### Finding the biaxial strain in the (0001) plane at which SnSb2Te4 (R-3m) reaches a given volume per atom

Consider SnSb2Te4 (R-3m). Calculations with rev-vdW-DF2 in VASP 6.6.1 are used to find the biaxial strain in the (0001) plane at which its volume per atom equals 32.42 Å³, to within 0.04 Å³. In this exercise the calculations can be carried out only at the settings -1.6, -0.8, 0, +0.8 and +1.6 %, so the answer must be chosen from among these values.

Starting at 0 %, we find 32.64 Å³. At this stage the value is too high. It is known that stretching a crystal usually gives it more volume, and so the setting −0.8 % should bring the value closer to the target. The run gives 32.41 Å³. The result is within the tolerance of the target, so we stop here, having made two runs.